Screening crystals of space group P4/mmm by maximum zone-centre phonon frequency without LO shift

Which of the 12 crystals of space group P4/mmm has a maximum zone-centre phonon frequency without LO shift of 392.4 cm⁻¹, give or take 20.0 cm⁻¹? I checked one candidate at a time with SevenNet-l3i5 calculations in SevenNet.

Earlier calculations already give the mean nearest-neighbour distance of every candidate, listed below.

| candidate | mean nearest-neighbour distance (Å) |
|---|---|
| BaCaW2S6 | 2.57 |
| Al4CuRh | 2.54 |
| SrHf2PbO6 | 2.24 |
| Ca3MgO4 | 2.26 |
| Mg3BN3 | 1.77 |
| TiAl2Bi3O9 | 2.05 |
| CaRuTeO2 | 2.34 |
| BaCaPb2O6 | 2.32 |
| Zr4CuHg | 3.00 |
| BaSn2PbS6 | 2.72 |
| Mn2CoPd | 2.55 |
| TaTeF2 | 2.22 |

For crystals of space group P4/mmm, previous results suggest that the mean nearest-neighbour distance and the maximum zone-centre phonon frequency without LO shift mostly move in opposite directions. Candidates with a larger mean nearest-neighbour distance should therefore have a lower maximum zone-centre phonon frequency without LO shift, and I chose on that basis.

1. I started with Mn2CoPd, which gave 302.8 cm⁻¹.
2. Too low, so I picked Al4CuRh, whose mean nearest-neighbour distance of 2.54 Å is smaller. Its result was 379.2 cm⁻¹.

That puts it within the tolerance, so I stopped the search with this crystal.